Search over thickness of a film with (11-20) faces for the target minimum direct gap of Zn2Cd2TeS3 (P3m1)

The aim here is to find the thickness of a film with (11-20) faces at which Zn2Cd2TeS3 (P3m1) has a minimum direct gap of 1.568 eV, to within 0.070 eV. The runs were done with PBEsol in VASP 6.6.1. Bear in mind that we can only look at 4, 6.1, 8.1 and 10.1 Å, since those are the settings for which runs can be done here.

The first run, at 10.1 Å, gives 1.169 eV. The first run sat at one end of the available settings and its value came out too low. That leaves only the settings on one side, so the next run uses 8.1 Å, which gives 1.538 eV. This is within the tolerance of the target, so the search stops here after two runs.